For H9C14NO (P2_1/c), which pressure gives a minimum direct gap of 0.16 eV within 0.02 eV? Calculations with r2SCAN+D3(BJ) in the unnamed plane-wave code decide. Runs can be made only at 0, 1.5, 3 and 4.5 GPa.

The first run is at 1.5 GPa and gives 0.41 eV.
The result exceeds the target. To find the direction, a second run is made at 3 GPa, giving 0.27 eV.
A straight line through the last two runs reaches the target at about 4.2 GPa. The nearest available setting is 4.5 GPa, which gives 0.16 eV.
The target is 0.16 eV, and this result is within the tolerance. Total: three runs.